At which pressure does the lattice parameter a of RhIrO4 (Cmmm) reach 6.19 Å, within 0.01 Å? Calculations with r2SCAN in the unnamed plane-wave code answer this. Calculations can only be carried out at the following settings: 0, 4, 8, 12 and 16 GPa.

A first run is made at 0 GPa, and it gives 6.32 Å. The value so far is too high. Since pressure usually shortens the lattice parameters, the next setting to try is 8 GPa, which gives 6.25 Å.

From a straight line through the two latest points, the target should be near 14.9 GPa. At 16 GPa, the nearest possible setting, we get 6.19 Å. This is within the tolerance of the target, so the search ends here.